Calculations with PBE in CP2K determine the biaxial strain in the (0001) plane at which RuMo (WC type) has a density of 11.369 g/cm³, to within 0.030 g/cm³. The available settings are limited to -3.6, -2.4, -1.2 and 0 %.

First run, at 0 %: 10.995 g/cm³.

Current result: too low. Because stretching a crystal usually lowers its density, the search moves to -2.4 %. Result: 11.378 g/cm³. The target is 11.369 g/cm³, and this result is within tolerance. The search ends after two runs.